We want the pressure at which LiGa2Ir (Heusler) has an elastic constant C12 of 179.3 GPa, give or take 3.0 GPa, and find it with PET-OMAD-S in UPET 0.3.1. The runs are restricted to 0, 3, 6, 9 and 12 GPa. No other settings can be used.

A first calculation at 0 GPa yields 122.8 GPa. The first run used the setting at one end of the range, and its value came out too low. That leaves only the settings on one side, so 3 GPa is tried next. It gives 137.2 GPa. The linear estimate based on the last two results is about 11.8 GPa, so the next run is at 12 GPa, the nearest available setting. It gives 180.4 GPa. This meets the target of 179.3 GPa within the tolerance, so no further runs are needed.